# TaNbSe3S (P3m1): biaxial strain in the (0001) plane required for a given volume per atom

Objective: a volume per atom of 20.047 Å³ ± 0.090 Å³ for TaNbSe3S (P3m1), reached by adjusting the biaxial strain in the (0001) plane. Method: PBE+D3(BJ), run in VASP 6.6.1. Only -1.5, 0, +1.5 and +3 % are available as settings for the runs.

A first run at +1.5 % gives a value of 20.744 Å³. Status: the value is too high. It is known that stretching a crystal usually gives it more volume. Setting 0 % lies on the side this indicates, and its result is 20.278 Å³. Not far enough yet. At -1.5 %, further along, the value is 19.835 Å³. Outcome: no setting found. The results for the neighbouring settings -1.5 % and 0 % enclose the target, 20.047 Å³, but each lies outside the tolerance. Of the two, -1.5 % comes closest with 19.835 Å³, and interpolating linearly gives the target at roughly -0.8 %.